Here we ask which of 9 films with (001) faces comes within 0.070 eV of an electron affinity of 1.933 eV. Calculations with RPBE in GPAW are run for one candidate after another. The crystal structures had been relaxed beforehand with PBE.

For each candidate, the band gap is already known from earlier calculations. The values are collected in the following table.

```
candidate      crystal structure                    film  band gap (eV)
HfTiO4(001)                 P2/c                  10.2 Å          2.271
CdSb4(001)                P2_1/c                   4.5 Å          0.538
HfO2(001)                      –  8 Å, Hf at the surface          3.146
ZrSiO4(001)               I4_1/a                  10.6 Å          3.781
SiGeN2O(001)                P2_1                   9.7 Å          2.587
PbF2(001)                   Pnma                  15.7 Å          4.392
MgTi2O5(001)                Cmcm                   5.1 Å          2.663
Hf3W2O10(001)                  –   8 Å, W at the surface          0.441
Li2CO3(001)                 C2/c                   8.7 Å          4.869
```

For films with (001) faces, earlier results point to an opposite trend: a larger band gap mostly means a smaller electron affinity. That trend guides our choice. The search opens with ZrSiO4(001), whose calculated electron affinity is 3.467 eV. We are too high, which points to a crystal with a larger band gap. With 4.869 eV, Li2CO3(001) fits, and it gives 0.994 eV. Joining the last two results with a straight line points to a band gap of about 4.456 eV. Among the remaining crystals, PbF2(001) is closest with 4.392 eV. It yields 1.928 eV. This crystal matches the target of 1.933 eV, so the search ends after three runs.